Target: an elastic constant C33 of 250.1 GPa, within 9.0 GPa, among 8 crystals that contain scandium. Candidates are calculated one at a time with PET-OMat-S in UPET. The formation energy of each candidate is known from earlier calculations:

<table>
<tr><th>candidate</th><th>formation energy (eV/atom)</th></tr>
<tr><td>ScTl3C3 (P6_3/mmc)</td><td>1.049</td></tr>
<tr><td>Sc4GaN5 (R-3m)</td><td>−1.571</td></tr>
<tr><td>ScAl2InN4 (P4/mmm)</td><td>−0.828</td></tr>
<tr><td>Sc2GaN3 (I4/mmm)</td><td>−1.280</td></tr>
<tr><td>ScZn2 (I4_1/amd)</td><td>−0.251</td></tr>
<tr><td>ScAl2InN4 (P-42m)</td><td>−1.050</td></tr>
<tr><td>ScAl2In3N6 (P31m)</td><td>−0.682</td></tr>
<tr><td>ScAl5N6 (P-4m2)</td><td>−1.437</td></tr>
</table>

For crystals that contain scandium, earlier results indicate that elastic constants C33 mostly fall as formation energies rise. Candidates are chosen accordingly.

1. The search begins with Sc2GaN3, which gives 322.7 GPa.
2. A candidate with a higher formation energy should bring the value down. The next one is ScAl2In3N6, whose formation energy is −0.682 eV/atom, and it gives 256.3 GPa.

This crystal satisfies the search for 250.1 GPa. Total: two runs.